## Solution: the pressure needed for a given Fermi velocity of Os (hcp)

Problem: find the pressure for which the Fermi velocity of Os (hcp) is 7.742 ×10⁵ m/s, within 0.009 ×10⁵ m/s. Method: calculations with PBE, carried out in VASP 6.6.1. Only the settings 0, 2, 4 and 6 GPa are available for the runs, so the answer has to be one of these.

Starting at 6 GPa, we obtain 7.815 ×10⁵ m/s.

Next comes 4 GPa, which gives 7.771 ×10⁵ m/s. It is chosen because the first run, made at the extreme setting, gave a value that was too high, so only settings on the opposite side are left to try.

A straight line through the last two runs reaches the target at about 2.7 GPa. The nearest available setting is 2 GPa, which gives 7.726 ×10⁵ m/s.

The settings 2 GPa and 4 GPa are neighbours, and the target of 7.742 ×10⁵ m/s lies between their results, but neither result is within the tolerance. The closer of the two is 2 GPa, with 7.726 ×10⁵ m/s. A straight line between the two results reaches the target at about 2.7 GPa.